**Search among sheets that contain chlorine for a crystal with a set energy above the bulk**

Among 9 sheets that contain chlorine, a crystal with an energy above the bulk of 0.198 J/m², within 0.010 J/m², is sought. Candidates are calculated one after the other with PBE+D3(BJ) in GPAW 26.7.0. The layer spacing of each candidate, as known from earlier calculations, is listed in the following table.

| candidate | form | layer spacing (Å) |
|---|---|---|
| HfCdCl6 | 3 layers | 5.91 |
| NbBiCl | 2 layers | 7.53 |
| GaTeCl | 3 layers | 7.17 |
| ZrCl2 | 3 layers | 6.45 |
| Zn2NCl | 4 layers | 6.48 |
| ZrVAs2Cl2 | 2 layers | 6.06 |
| ZnCdCl4 | 2 layers | 5.89 |
| ZnCl2 | 3 layers | 5.43 |
| TaAsCl | 3 layers | 6.96 |

Earlier results for sheets that contain chlorine show that those with a larger layer spacing mostly have a higher energy above the bulk. This trend is used to guide the choice of candidates. A first calculation was made for Zn2NCl, giving 0.399 J/m². The last result lies above the target, which points to a crystal with a smaller layer spacing. ZnCl2, at 5.43 Å, produces 0.198 J/m². This crystal is therefore taken to be the one sought, and the search is concluded after two runs.